**Searching crystals that contain lithium for a wanted elastic constant C13**

Which of these 9 crystals that contain lithium has an elastic constant C13 of 23.32 GPa, within 3.00 GPa? We calculate the elastic constant C13 for one candidate at a time, using SevenNet-l3i5+D3(BJ) in SevenNet. From earlier calculations we already know the formation energy of each candidate. Here they are:

\begin{tabular}{lrr}
\hline
candidate & structure & formation energy (eV/atom) \\
\hline
LiScO2 & R-3m & -2.91 \\
Li2TaNbO6 & P4mm & -2.53 \\
Li3AgBr4 & R-3m & -1.42 \\
KLiTa2O6 & R3 & -2.69 \\
LiAsO3 & R-3c & -1.38 \\
Li2CdGeSe4 & I-42m & -0.75 \\
NaLiNbSbO6 & R3 & -2.09 \\
Li8GeO6 & R-3 & -2.00 \\
Li3AgCl4 & R-3m & -1.59 \\
\hline
\end{tabular}

Here is a helpful pattern from earlier results: among crystals that contain lithium, the elastic constant C13 mostly falls as the formation energy rises. So we let the formation energy guide our choice.

1. We begin with Li8GeO6, and the result is 51.48 GPa.
2. Since the result is too high, the next candidate should have a higher formation energy. We take LiAsO3 (−1.38 eV/atom) and get 2.60 GPa.
3. With a straight line through the last two results, the target should be at a formation energy of about −1.64 eV/atom. Nearest to that among the rest is Li3AgCl4, at −1.59 eV/atom, which gives 24.67 GPa.

This crystal meets the target of 23.32 GPa, so no more candidates need to be checked. In total the search took three runs.